Using VASP with PBEsol, we locate the thickness of a film with (10-11) faces at which LaCu2 (P6/mmm) reaches a density of states near the Fermi level of 0.794 states/eV per atom to within 0.004 states/eV per atom. The available settings are limited to 5.3, 7.9, 10.5 and 13.2 Å.

The first run, at 7.9 Å, gives 0.808 states/eV per atom.

The result lies above the target, so we probe 10.5 Å to see which way the value moves. This run gives 0.796 states/eV per atom.

This value is within the tolerance, which ends the search.